Calculations with GPAW at the LDA level were carried out candidate by candidate to find which of 15 crystals that contain titanium has a density of states near the Fermi level of 1.54 states/eV per atom within 0.05 states/eV per atom. The geometries were taken from earlier relaxations performed with PBEsol. For every candidate, the mean atomic mass was available beforehand and is given below.

```
candidate	mean atomic mass (u)
ZrTi3Si3Ge (Pm)	48.96
CeTi (R-3m)	93.99
Sr2ZrTiSe6 (P4/mmm)	78.82
TiPdSi2 (Pmn2_1)	52.61
Ti3Co3SiGe2 (P-62m)	54.86
TiPd (P4/mmm)	77.14
TiNbCr2C2 (P4mm)	44.80
Ti2Ga6C (Fm-3m)	58.45
Ba2TiMoS6 (P-3m1)	61.08
TiNbSi4 (Amm2)	42.19
Sr2TiBiO6 (P4/mmm)	52.81
TiW3 (Cmmm)	149.85
TiNbSiGe (Pmmm)	60.37
Ti3Bi (P6_3/mmc)	88.15
TiTaCr2C2 (P4mm)	59.47
```

Among crystals that contain titanium, a higher mean atomic mass has mostly gone with a higher density of states near the Fermi level in earlier results, and the choice of candidates is guided by this.

The first candidate is TiPd, with a calculated density of states near the Fermi level of 1.16 states/eV per atom. Being too low, this led us to a candidate with a higher mean atomic mass, namely CeTi (93.99 u), for which the calculation gives 2.61 states/eV per atom. On a linear estimate from the two most recent results, the target corresponds to a mean atomic mass near 81.56 u. The closest remaining candidate is Sr2ZrTiSe6, at 78.82 u. Its result is 0.27 states/eV per atom. On a linear estimate, the target should be met at a mean atomic mass near 87.05 u. Ti3Bi, with a mean atomic mass of 88.15 u, is the nearest of the remaining crystals and gives 1.51 states/eV per atom. This matches the target of 1.54 states/eV per atom within the tolerance, so this crystal is the one in question.